**Tuning the density of TiCoCu2 (P4mm) by biaxial strain in the (001) plane**

The study seeks the biaxial strain in the (001) plane at which TiCoCu2 (P4mm) has a density of 7.548 g/cm³, within 0.006 g/cm³. We run MACE-MPA-0 in MACE 0.3.16 to find it. Runs are available at 0, +0.5, +1 and +1.5 % and at no other setting.

A first calculation at 0 % gives 7.659 g/cm³.

It is known that stretching a crystal usually lowers its density. As the present result is too high, the search continues with +1 % and finds 7.585 g/cm³.

A straight line through the two latest points meets the target near +1.50 %. At +1.5 %, the closest available setting, we obtain 7.545 g/cm³.

With this the search reaches 7.548 g/cm³ within the tolerance and stops.